Screening crystals that contain arsenic for a target Debye temperature

The aim is to find which of 14 crystals that contain arsenic has a Debye temperature of 388.01 K, within 8.00 K. The Debye temperature is calculated for one candidate at a time with SevenNet-l3i5 in SevenNet. The candidates and their known mean atomic mass are as follows.

| candidate | structure | mean atomic mass (u) |
|---|---|---|
| CoAs | Pnma | 66.9 |
| ScAlAs2 | P4/mmm | 55.4 |
| Ga3AsP2 | P3m1 | 57.7 |
| Al3As2P | I-4m2 | 43.6 |
| Pb2Sb3AsO12 | P312 | 58.1 |
| Rb2Cd8As5P | Pm | 92.2 |
| In4SbAsP2 | Pmm2 | 89.7 |
| Ba2AlAs | Amm2 | 94.1 |
| Al2B2SbAs3 | Cm | 52.8 |
| Cr2AlAs | P2_1 | 51.5 |
| CdSnAs2 | R-3m | 95.2 |
| In7As3P4 | R3m | 82.3 |
| Eu2Sc2As2C | P-6m2 | 79.4 |
| In3AsP2 | P3m1 | 80.2 |

The candidates are crystals that contain arsenic. For such crystals that contain arsenic, earlier results link a higher mean atomic mass with a lower Debye temperature in most cases. The choice relies on this link. Eu2Sc2As2C is calculated first and gives 227.14 K. Since the value is below the target, a crystal with a lower mean atomic mass is chosen next. This is Al3As2P (43.6 u), which gives 385.65 K. The result matches the target of 388.01 K within the tolerance, so this crystal is the one sought.